## How the biaxial strain in the (0001) plane sets the mean nearest-neighbour distance of PdS (NiAs type)

We want to find the biaxial strain in the (0001) plane at which the mean nearest-neighbour distance of PdS (NiAs type) reaches 2.5245 Å, within 0.0020 Å. To answer this, we run PBEsol calculations in VASP. Keep in mind that runs are possible at -2, -1, 0, +1 and +2 % and at no other settings.

The first run, at 0 %, gives 2.5063 Å. We know that stretching a crystal usually moves its atoms apart. With the current value too low, this points to +1 % as the next setting, and the run there gives 2.5152 Å. Fitting a straight line to the last two points, we expect the target at roughly +2.0 %. The closest available choice, +2 %, yields 2.5251 Å. That lies close enough to the target of 2.5245 Å, and the search is complete after three runs.